We sought the biaxial strain in the (001) plane at which the volume per atom of Mg2ZnCdO4 (Pm) reaches 13.02 Å³, within 0.01 Å³, using r2SCAN calculations in the unnamed code. No setting other than -0.8, 0, +0.8 and +1.6 % is accessible to the calculations.

At -0.8 %, the first calculation gave 12.74 Å³. So far the result is too low. It is known that stretching a crystal usually gives it more volume. The search therefore moves to 0 %. There the value is 12.84 Å³.

A linear estimate from the last two runs places the target near +1.44 %. We used the nearest available setting, +1.6 %, and obtained 13.02 Å³. This lies within the tolerance of the target value. No further runs are needed.